Our goal is to find, among 9 crystals that contain selenium, a crystal with a band gap of 0.629 eV, to within 0.050 eV. The band gap is calculated with LDA+U in Quantum ESPRESSO 7.5, one candidate at a time. The crystal structures were relaxed beforehand with PBEsol, and these calculations start from those structures.

Here is the mean atomic mass of each candidate, known before the search starts.

<table>
<tr><th>candidate</th><th>mean atomic mass (u)</th></tr>
<tr><td>Hg3SeS2 (Imm2)</td><td>124.14</td></tr>
<tr><td>Mg4CdSe3S2 (I-4m2)</td><td>51.07</td></tr>
<tr><td>Cd3SeS2 (Imm2)</td><td>80.05</td></tr>
<tr><td>Zn3SeS2 (Imm2)</td><td>56.54</td></tr>
<tr><td>MgVSe2 (C2/m)</td><td>58.30</td></tr>
<tr><td>Be4CdSe3S2 (I-4m2)</td><td>44.95</td></tr>
<tr><td>Zn4CdSe3S2 (I-4m2)</td><td>67.50</td></tr>
<tr><td>ZnCdSe2 (P6_3mc)</td><td>83.93</td></tr>
<tr><td>CuSbSe2O8 (Pm)</td><td>39.27</td></tr>
</table>

Earlier results for crystals that contain selenium show that those with a higher mean atomic mass mostly have a smaller band gap, and we use this to guide the choice. We begin with Zn3SeS2. The calculation gives 1.659 eV. The result exceeds the target, so a higher mean atomic mass is needed. ZnCdSe2 has 83.93 u and gives 0.506 eV. The linear estimate from the last two results is a mean atomic mass of about 81.01 u. We take Cd3SeS2 (80.05 u), the closest one left, and get 0.597 eV. This result is close enough to 0.629 eV, which makes it the crystal we were after.